At which biaxial strain in the (111) plane does the band gap of MgO (rock salt) reach 3.97 eV, within 0.05 eV? Calculations with PBEsol in FLEUR MaX-R8.1 are used to find it. The choice of setting is restricted to 0, +1.5, +3 and +4.5 %.

Starting at 0 % gives 4.65 eV.

Too high at the extreme setting, so the next run moves inward. At +1.5 % the result is 4.32 eV.

A straight line through the last two runs reaches the target at about +3.1 %. The nearest available setting is +3 %, which gives 3.99 eV.

This matches the target within tolerance. Three runs in total.